Screening of crystals that contain hydrogen for a target longitudinal speed of sound

A longitudinal speed of sound of 3.78 km/s, within 0.20 km/s, is the target for a search among 13 crystals that contain hydrogen. The calculations use LDA in VASP 6.6.1, one candidate after another. Each candidate's mean nearest-neighbour distance, as found in earlier calculations, appears in the table below.

| candidate | mean nearest-neighbour distance (Å) |
|---|---|
| LaH2 (fluorite) | 2.41 |
| NaLi3H4 (Pm-3m) | 2.09 |
| MgH2 (rutile) | 1.91 |
| HfTiH4 (P4/mmm) | 1.93 |
| CaMgFeH6 (F-43m) | 1.73 |
| KH (rock salt) | 2.74 |
| BaSr2Al3Si3H3 (R3) | 2.11 |
| BaCaLi2H6 (Fm-3m) | 2.02 |
| LiH (rock salt) | 1.96 |
| YH2 (fluorite) | 2.21 |
| AlH3 (R-3c) | 1.72 |
| BaH2 (fluorite) | 2.68 |
| K2HCl (P4/mmm) | 2.96 |

The search is guided by a trend seen in earlier results for crystals that contain hydrogen: where the mean nearest-neighbour distance is larger, the longitudinal speed of sound is mostly lower.

The first candidate is BaSr2Al3Si3H3, with a longitudinal speed of sound of 5.70 km/s. The result is too high. A crystal with a larger mean nearest-neighbour distance follows, LaH2 at 2.41 Å, and gives 4.55 km/s. Drawing a straight line through the last two results gives a mean nearest-neighbour distance of about 2.61 Å. BaH2, with 2.68 Å, lies nearest and yields 3.81 km/s. Its result meets the target of 3.78 km/s within the tolerance, and the search among the crystals ends.